**Matching a required effective electron mass among crystals that contain phosphorus**

An effective electron mass of 0.11 mₑ, within 0.01 mₑ, is the target for a search among 10 crystals that contain phosphorus. The calculations use PBE+D3 in SIESTA, one candidate after another. The geometries used here had been relaxed with PBEsol. The following table lists the band gap for every candidate, taken from earlier calculations.

| candidate | structure | band gap (eV) |
|---|---|---|
| Ga6SbAs2P3 | Cm | 0.34 |
| Al3Ga2As3P2 | Imm2 | 1.45 |
| Al3In2As2P3 | Cm | 1.10 |
| Ga3AsP2 | P3m1 | 1.34 |
| Ga3SbAsP | Imm2 | 0.44 |
| Ga3SbAsP | Cm | 0.34 |
| Al2Ga2InP5 | Imm2 | 1.44 |
| Al3In2As4P | Imm2 | 0.98 |
| AlGa2As2P | P1 | 1.40 |
| Al3In2As3P2 | Imm2 | 1.03 |

Among crystals that contain phosphorus, a larger band gap has mostly gone with a larger effective electron mass in earlier results, and the search uses this as a guide.

The first candidate is Al2Ga2InP5, with an effective electron mass of 0.35 mₑ. The result is too high. A crystal with a smaller band gap follows, Ga6SbAs2P3 at 0.34 eV, and gives 0.10 mₑ. Its result meets the target of 0.11 mₑ within the tolerance, and the search among the crystals ends.